Question: which share of Si replaced by Ge gives TiNiSi (half-Heusler) a band gap of 0.836 eV, to within 0.007 eV? Runs with VASP 6.6.1 at the r2SCAN+rVV10 level settle it. Prior to these runs, each structure was relaxed with PBEsol. Runs are available only at 0, 25, 50, 75 and 100 %.

The first run, at 75 %, gives 0.765 eV. This falls short of the target, but a single run cannot show the direction. At 50 %, the second run yields 0.798 eV.

A straight line through the last two runs reaches the target near 21 %. The nearest available setting, 25 %, gives 0.836 eV. That matches 0.836 eV within tolerance, so the search stops here, after three runs.